**Searching crystals that contain titanium for a target shear modulus**

This search covers 12 crystals that contain titanium. The goal is a shear modulus of 96.27 GPa, within 8.00 GPa. Each candidate is calculated in turn with PET-OMAD-S in UPET.

Each candidate has a known mean nearest-neighbour distance from previous calculations. The table shows these values.

```
candidate	structure	mean nearest-neighbour distance (Å)
HfTiB4	Pmmm	1.9766
TiTaCN	P3m1	2.1873
TiVSi2Ge2	F222	2.5324
Ti3MoN4	P-6m2	2.1175
Ti3Au	Cu3Au type	2.8405
Ti4PdPt3Si3Sn	R3m	2.5277
HfTiMoN3	P3m1	2.1437
Ti6AlInC2	Pmma	2.2502
TiCdBi2	R3m	2.8503
TiW2SnS8	C2/m	2.4149
K2TiAs2	Ibam	2.8099
NaTiS2	R-3m	2.5399
```

For crystals that contain titanium, earlier data link mean nearest-neighbour distance and shear modulus in opposite directions. A larger mean nearest-neighbour distance mostly comes with a lower shear modulus. The search follows this link.

1. The first candidate is K2TiAs2. Its shear modulus comes out as 9.45 GPa.
2. This is too low. So a crystal with a smaller mean nearest-neighbour distance is next: TiW2SnS8, with 2.4149 Å. It gives 26.30 GPa.
3. The value falls short of the target. The search moves to a smaller mean nearest-neighbour distance. Ti3MoN4 has 2.1175 Å and gives 200.60 GPa.
4. The last two results, joined by a straight line, suggest a mean nearest-neighbour distance of about 2.2955 Å. Ti6AlInC2 is nearest among those left, at 2.2502 Å. It gives 85.61 GPa.
5. A linear estimate from the last two results points to a mean nearest-neighbour distance near 2.2379 Å. The closest remaining candidate is TiTaCN (2.1873 Å). Its result is 154.89 GPa.

The search ends here without a match. Based on the results so far and the rule that guided the search, the wanted crystal should have a mean nearest-neighbour distance between 2.1873 Å and 2.2502 Å. None of the untried candidates falls in that range. The closest result was that of Ti6AlInC2, at 85.61 GPa.